Calculations with PET-OMat-S in UPET determine at which pressure the volume per atom of TaN (WC type) reaches 10.88 Å³, to within 0.02 Å³. The accessible settings are limited to 0, 3, 6, 9 and 12 GPa.

At 9 GPa, the first run yields 10.69 Å³. It is known that pressure lowers the volume per atom. The value so far is too low, so the search continues with 6 GPa, which yields 10.78 Å³.

The linear estimate from the last two runs is about 2.7 GPa. The closest setting available is 3 GPa, which gives 10.87 Å³. This is within the tolerance, so the search ends.

All runs described above are listed below in the order they were made.

```
pressure (GPa)  volume per atom (Å³)
9                              10.69
6                              10.78
3                              10.87
```